Finding the strain along [0001] under uniaxial stress at which Al5Cu (P-3m1) reaches the wanted maximum zone-centre phonon frequency without LO shift

We look for the strain along [0001] under uniaxial stress at which Al5Cu (P-3m1) has a maximum zone-centre phonon frequency without LO shift of 289.2 cm⁻¹, within 2.0 cm⁻¹. All runs use MACE-MPA-0 in MACE 0.3.16. The available settings are limited to -4.5, -3, -1.5 and 0 %.

Run 1 at −4.5 % gives 299.8 cm⁻¹. Result of the first run: too high, at the end of the range of settings. The search therefore continues on the one remaining side, with −3 %, which gives 288.3 cm⁻¹. This is close enough to the target, and the search ends after two runs. Between the runs, linear interpolation places exactly 289.2 cm⁻¹ at about −3.12 %.